Using VASP 6.6.1 with r2SCAN, I searched for the pressure at which the density of Ti3Nb3C4 (P-3m1) comes to 6.256 g/cm³, within 0.020 g/cm³. The settings we could run are 0, 2.5, 5 and 10 GPa. Nothing in between was computed.

Starting at 2.5 GPa gives 6.168 g/cm³. Pressure raises the density. Given that the value is too low, 5 GPa is the sensible next setting, and it gives 6.247 g/cm³. Close enough to the target of 6.256 g/cm³. Done after two runs.